**Target density within crystals of three elements**

Among 11 crystals of three elements, the search looks for a density of 8.593 g/cm³, within 0.400 g/cm³. Each candidate is calculated in turn with PBEsol in VASP. The candidates and their known mean atomic masses:

```
candidate           mean atomic mass (u)
Al8Co3Pt5 (Pmmm)                   85.50
MgCd4Te5 (R3m)                    111.19
Mn3GaN (Pm-3m)                     49.71
Ti2AlC (R-3m)                      33.68
MgZnTe2 (P-4m2)                    86.22
AlMo2B2 (Cmmm)                     48.10
CoCu2Pt3 (P3m1)                   128.54
K4LiF5 (R-3m)                      25.83
ZrSi5N8 (Pm)                       24.55
MgBi2O6 (P4_2/mnm)                 59.81
Ni2ReSn (Heusler)                 105.58
```

Earlier results show a pattern for crystals of three elements. Those with a higher mean atomic mass mostly also have a higher density, which guides the next pick.

First: K4LiF5, with a density of 2.610 g/cm³.

Below the target. A higher mean atomic mass is tried with MgZnTe2 (86.22 u), which gives 4.676 g/cm³.

The result falls short, so the search moves to a higher mean atomic mass: MgCd4Te5 (111.19 u) yields 5.422 g/cm³.

Too low, so next is CoCu2Pt3, with its higher mean atomic mass (128.54 u). It comes out at 16.022 g/cm³.

After four runs, the search stops without a result. The results so far and the rule behind the search put the mean atomic mass of the wanted crystal between 111.19 u and 128.54 u. No untried candidate lies in that range. The closest result was MgCd4Te5, with 5.422 g/cm³.